# Screening of oxygen-doped crystals by change in volume per atom

Target for this search: a change in volume per atom of 0.66 %, within 0.04 %, among 10 oxygen-doped crystals. The candidates are calculated one by one with MACE-MPA-0 in MACE. From previous calculations, the following values of the distance to the site's neighbours are known for the candidates.

| candidate | crystal structure | defect | mean distance to neighbours (Å) |
|---|---|---|---|
| ZrHf7CN7 | Cm | O-doped, cell of 32 atoms | 2.3331 |
| ZrTiN2 | R-3m | O-doped, cell of 32 atoms | 2.2946 |
| YSc3InN5 | R3m | O-doped, cell of 30 atoms | 2.3528 |
| Zr4CN3 | Cmmm | O-doped, cell of 32 atoms | 2.3780 |
| AlGa3P2N2 | Cm | O-doped, cell of 32 atoms | 2.1261 |
| AlGa2AsP2 | Imm2 | O-doped, cell of 30 atoms | 2.3773 |
| MgZnSi2N4 | P2_1 | O-doped, cell of 32 atoms | 1.7898 |
| Sc2GaIn2N5 | R3m | O-doped, cell of 40 atoms | 2.3452 |
| MgF2 | P4_2/mnm | O-doped, −1% biaxial strain in the (001) plane, cell of 24 atoms | 2.0368 |
| Zr4HfN5 | Immm | O-doped, cell of 30 atoms | 2.3798 |

Earlier results for oxygen-doped crystals show that those with a larger distance to the site's neighbours mostly have a smaller change in volume per atom. This trend guides the choice of candidates here.

1. The search began with O-doped Zr4HfN5. Its change in volume per atom came out as 0.27 %.
2. As the value is too low, the search moved to a smaller distance to the site's neighbours, choosing O-doped ZrHf7CN7 (2.3331 Å). The calculation gave 0.12 %.
3. Against expectation, O-doped ZrHf7CN7 gave a result further from the target. The distance to the site's neighbours does not account for everything, and the search goes on. As the value is too low, the search moved to a smaller distance to the site's neighbours, choosing O-doped AlGa3P2N2 (2.1261 Å). The calculation gave 0.22 %.
4. Too low. Following the rule of thumb, O-doped MgF2 was chosen next for its smaller distance to the site's neighbours of 2.0368 Å, and it gave 0.65 %.

The result matches the target of 0.66 %, so this is the crystal that was looked for. The search took four runs.